Matching a wanted electron affinity among films with (100) faces

We look for a crystal among 8 films with (100) faces with an electron affinity of 4.71 eV, to within 0.05 eV. Each run covers one candidate, with optB88-vdW in CP2K 2026.2. The structures used here had been relaxed with r2SCAN.

Earlier calculations give the following band gap for the candidates:

```
candidate        crystal structure    film  band gap (eV)
HfO2(100)                 P4_2/nmc   5.3 Å            2.7
HfTiO4(100)                  I-4m2   7.8 Å            3.0
Ga5AsP3N(100)                 Imm2   7.5 Å            0.5
Sc5InN6(100)                  C2/m  14.3 Å            0.3
GaIn4Sb5(100)                I-4m2   4.6 Å            0.7
AlGa2SbAs2(100)              I-4m2   8.2 Å            0.8
ZrS2(100)                   Pca2_1   9.6 Å            1.2
RhP2(100)                   P2_1/c  15.8 Å            0.1
```

Earlier results show that for films with (100) faces the band gap and the electron affinity mostly move in opposite directions: a larger band gap, a smaller electron affinity. The choice follows this rule. Starting with GaIn4Sb5(100), we obtain an electron affinity of 4.20 eV. The value falls short, so we choose a smaller band gap. RhP2(100), with 0.1 eV, gives 5.28 eV. Linear estimate from the last two results: band gap about 0.4 eV. Nearest remaining: Ga5AsP3N(100), with 0.5 eV, giving 4.69 eV. This is the crystal that was looked for, and the search ends.